### The minimum optical phonon frequency of crystals that contain niobium: a search for a given value

Calculations with optB86b-vdW in VASP were made, one candidate at a time, to find which of 9 crystals that contain niobium reached a minimum optical phonon frequency of 175 cm⁻¹, within 4 cm⁻¹. Earlier calculations had provided the volume per atom for every candidate. These values are given in the following table.

| candidate | structure | volume per atom (Å³) |
|---|---|---|
| NbB2 | P6/mmm | 9.23 |
| NbGa2 | P6/mmm | 15.93 |
| NbN | NiAs type | 10.61 |
| NbP | I4_1md | 16.00 |
| NbTe2 | CdI2 type | 26.43 |
| NbPt2 | I4/mmm | 16.24 |
| TaNbC2 | P4/mmm | 11.25 |
| NbAu2 | P6/mmm | 17.18 |
| NbAs | I4_1md | 17.67 |

Among crystals that contain niobium, earlier results had shown that a larger volume per atom was mostly accompanied by a lower minimum optical phonon frequency. I used this to choose the next candidate.

The calculation for NbB2, the first candidate, gave 420 cm⁻¹. The value exceeded the target, and NbAs, whose volume per atom of 17.67 Å³ was larger, was calculated next. It gave 144 cm⁻¹. The last two results, joined by a straight line, pointed to a volume per atom of about 16.72 Å³. The nearest remaining candidate, NbAu2 with 17.18 Å³, gave 55 cm⁻¹. Against the rule of thumb, the result for NbAu2 lay further from the target than before. The volume per atom therefore did not account for everything, and the search proceeded. To bring the value up, the search moved to a smaller volume per atom: TaNbC2, with 11.25 Å³, gave 177 cm⁻¹. This crystal met the target within the tolerance, which concluded the search after four runs.